Which of the crystals of space group Imm2 meets a set effective hole mass

Which of 15 crystals of space group Imm2 has an effective hole mass of 0.32 mₑ, within 0.07 mₑ? We calculate the effective hole mass one candidate at a time with PBEsol in VASP. Below, each candidate is listed with its band gap from earlier calculations.

```
candidate,band gap (eV)
ZnCd2Te3,0.76
Ga5As2P3,1.14
Al3In2As4P,1.01
Ga5SbAs2P2,0.43
Al4BSbAs4,0.93
Zn3Te2Se,1.03
Y2Sc2Ga2InN7,1.05
HfSi2SnO8,2.85
Be4PbSe4S,0.45
Cd3TeSeS,0.44
Cd2SiH2O5,2.21
B3AsP2,1.02
Al2Ga2InAs5,0.65
MgZn4Se4S,1.47
TiFePbBiO6,0.51
```

Earlier results for crystals of space group Imm2 show that those with a larger band gap mostly have a larger effective hole mass. This guides the choice of candidates.

For Al2Ga2InAs5, the first candidate, the result is 0.13 mₑ.

With the result too low, we turn to ZnCd2Te3, which has a larger band gap (0.76 eV). Result: 0.16 mₑ.

Below target, so we choose a larger band gap. Al4BSbAs4 (0.93 eV) gives 0.22 mₑ.

A linear estimate based on the last two results gives a band gap of about 1.21 eV. Of the remaining crystals, Ga5As2P3 is closest at 1.14 eV, and its result is 0.16 mₑ.

The result of Ga5As2P3 moved away from the target, against the rule of thumb, so band gap is not all that counts. The search continues. With the result too low, we turn to MgZn4Se4S, which has a larger band gap (1.47 eV). Result: 0.31 mₑ.

That matches the target of 0.32 mₑ, and the search among crystals stops here.